## Search among crystals that contain ruthenium for a chosen shear modulus

This section describes a search among 11 crystals that contain ruthenium for a shear modulus of 82 GPa, within a tolerance of 4 GPa. Each candidate was calculated in turn with PET-OMat-S as implemented in UPET 0.3.1. The table below gives the volume per atom for each candidate, as obtained in earlier calculations.

```
candidate	volume per atom (Å³)
Pd5RuGe3 (Amm2)	15.4
VRu (CsCl type)	13.6
TaRu2W (Pmmm)	15.5
Al8Ag2PtRu (C2)	16.7
TiRuSi4 (R-3m)	15.6
ZnRu2Sn (P4/mmm)	15.3
AlGaNiRu (P4mm)	13.0
ZrHfRuN3 (P3m1)	11.1
VRuSi (P-62m)	13.7
CoNiRu (P3m1)	12.0
Rh5Ru (C2/m)	14.0
```

For crystals that contain ruthenium, earlier results indicate that the shear modulus is mostly lower where the volume per atom is larger. The choice of candidates follows this trend.

A first calculation for ZrHfRuN3 gives 133 GPa.

This is too high, so the next candidate should have a larger volume per atom. We chose VRu, with a volume per atom of 13.6 Å³, which gives 69 GPa.

Fitting a straight line to the last two results gives a volume per atom of about 13.1 Å³ for the target. The next candidate is AlGaNiRu (13.0 Å³), the nearest one remaining, which gives 82 GPa.

This crystal therefore meets the requirement, and no further candidates need to be calculated.